The question here is at which biaxial strain in the (110) plane the strain normal to the plane of Sr3Fe2O6 (I4/mmm) reaches 0.47 %, within 0.10 %. We answer it with rigid-ion Morse calculations in LAMMPS. Runs can be done at -2.4, -1.2, +1.2 and +2.4 %, but not at any setting in between or beyond.

At -2.4 %, the first result is 1.10 %. Physics helps here: a crystal that is stretched in a plane usually gets thinner across it. As the current value is too high, we move to +1.2 %. The result is -0.48 %. From a straight line through the two latest results, the target should be reached at about -1.0 %. Running at -1.2 %, the nearest option, gives 0.53 %. That meets the target of 0.47 %. The search is complete after three runs.